Goal: find among 12 films that contain silicon one with a work function of 3.63 eV within 0.03 eV. Candidates are calculated one after another using PBEsol in the unnamed plane-wave code. For each candidate, the mean nearest-neighbour distance is already known from earlier calculations. The values are:

```
candidate              crystal structure                     film  mean nearest-neighbour distance (Å)
BaPtSi3(100)                        I4mm                   11.0 Å                                 2.60
WMoSi2Ge2(010)                      Amm2                    9.2 Å                                 2.54
Al13Co6Ni3Ir6Si2(110)                  –   8 Å, Si at the surface                                 2.38
Ni9Si16Sn2(311)                        –  15 Å, Sn at the surface                                 2.29
AlPt5Si4(110)                          –   8 Å, Al at the surface                                 2.36
Si2Ge3C(11-20)                      P3m1                    7.4 Å                                 2.17
Al2Ni9Si16(311)                        –  15 Å, Al at the surface                                 2.29
Pt5Si4Ge(110)                          –   8 Å, Ge at the surface                                 2.36
PtSi(110)                           Pnma                    6.1 Å                                 2.35
TiSi(110)                           Pnma                    4.7 Å                                 2.46
ThOsSi3(100)                        I4mm                    8.4 Å                                 2.50
NiSi2(311)                             –  15 Å, Si at the surface                                 2.29
```

Known trend for films that contain silicon: as mean nearest-neighbour distance rises, work function mostly falls. The choice of candidates follows this.

ThOsSi3(100) is calculated first. It gives 4.18 eV. Too high. So the next pick has a larger mean nearest-neighbour distance. BaPtSi3(100), with 2.60 Å, gives 3.65 eV. This is the crystal that was looked for. The search ends here.